The electron affinity of ZnO (zinc blende) depends on the thickness of a film with (110) faces, and HSE06@PBE runs in GPAW 26.7.0 are used to find where it reaches 4.694 eV, within 0.010 eV. These calculations start from structures relaxed with another method, r2SCAN. Runs are available only at the following settings: 6.4, 8.1, 9.7 and 11.3 Å.

A first calculation at 8.1 Å gives 4.509 eV. The result lies below the target. To find the direction, a second run at 11.3 Å is needed, and it gives 4.694 eV. The result matches the target 4.694 eV within the tolerance, so no further runs are needed.